**The thickness of a film with (110) faces required for a chosen ionisation energy in LiCl (rock salt)**

Our task is to locate the thickness of a film with (110) faces that brings the ionisation energy of LiCl (rock salt) to 6.779 eV, within 0.006 eV, by means of LDA calculations in GPAW. The admissible settings for a run are 5.4, 9, 12.6 and 16.1 Å. No other values can be treated.

The calculation at 12.6 Å, our starting point, gives 6.761 eV.

This is too low. With a single run the direction is not yet known, so a second run is made at 16.1 Å. It gives 6.775 eV.

This value is close enough to 6.779 eV, and the search is complete after two runs.